Which of 16 crystals of four elements has a band gap of 0.719 eV, within 0.090 eV? We calculate the band gap one candidate at a time with WC in Elk. Structures used here come from earlier relaxations with PBEsol.

The table below lists the mean atomic mass of each candidate, which is already known:

```
candidate,structure,mean atomic mass (u)
LaYAl2O6,R32,38
LaSc2S4Br,P4/mmm,55
ScAlGaN3,P3m1,31
Sc2GaInO6,P-3m1,37
Mg3ZnSe2S2,Cmmm,45
NbWCN,Pmm2,76
NbVCS,R3m,47
HfNbWN3,Imm2,83
GaBSbP,P3m1,58
GaInTeSe,P4mm,98
Al4SbAsP2,Pmm2,46
LaSc2S4Cl,P4/mmm,49
TiAlNiRu,P4mm,59
HgPbSeS,P3m1,130
HfMoCO,P3m1,76
Sc2AlInN4,Pmm2,36
```

Earlier results for crystals of four elements show that those with a higher mean atomic mass mostly have a smaller band gap. This guides the choice of candidates. The calculation for HfNbWN3, the first candidate, yields a band gap of 0.000 eV. Too low. The next choice is TiAlNiRu, whose mean atomic mass of 59 u is lower, and its result is 0.000 eV. Since the value is below the target, we turn to Mg3ZnSe2S2, with a lower mean atomic mass of 45 u. It returns 1.120 eV. The straight line through the last two results reaches the target at a mean atomic mass of about 50 u. Next is LaSc2S4Cl, whose mean atomic mass of 49 u is nearest, and the result is 0.675 eV. The target is met by LaSc2S4Cl, at 0.675 eV.